This search looks through 10 copper-doped crystals for a maximum gap near the Fermi level of 0.407 eV, within 0.020 eV. I ran rVV10 calculations in the unnamed code for one candidate after another. The table below gives the distance to the site's neighbours of each candidate, taken from earlier calculations.

| candidate | crystal structure | defect | mean distance to neighbours (Å) |
|---|---|---|---|
| MoSe2 | P6_3/mmc | Cu-doped, cell of 24 atoms | 2.58 |
| InSe | R3m | Cu-doped, cell of 28 atoms | 2.77 |
| HgO | Pnma | Cu-doped, cell of 32 atoms | 1.91 |
| SnPbTeSe | R3m | Cu-doped, cell of 28 atoms | 3.12 |
| Sb2S3 | Pnma | Cu-doped, cell of 40 atoms | 2.45 |
| SnS2 | CdI2 type | Cu-doped, cell of 27 atoms | 2.48 |
| SiSe2 | Ibam | Cu-doped, cell of 36 atoms | 2.38 |
| SnPb3O4 | I4mm | Cu-doped, cell of 32 atoms | 1.97 |
| GeSe | Pnma | Cu-doped, cell of 32 atoms | 2.36 |
| GeS | Pnma | Cu-doped, cell of 32 atoms | 2.23 |

Earlier results for copper-doped crystals show that those with a larger distance to the site's neighbours mostly have a smaller maximum gap near the Fermi level. I use this to guide the choice.

1. My first calculation was for Cu-doped MoSe2. It gave 0.267 eV.
2. The result is below the target. Next came Cu-doped Sb2S3, with a smaller distance to the site's neighbours of 2.45 Å, which gave 0.844 eV.
3. The two latest results, joined by a straight line, point to a distance to the site's neighbours of roughly 2.55 Å. I chose Cu-doped SnS2, whose distance to the site's neighbours of 2.48 Å is closest, and got 0.395 eV.

That matches the target of 0.407 eV within the tolerance, so this is the crystal I was after.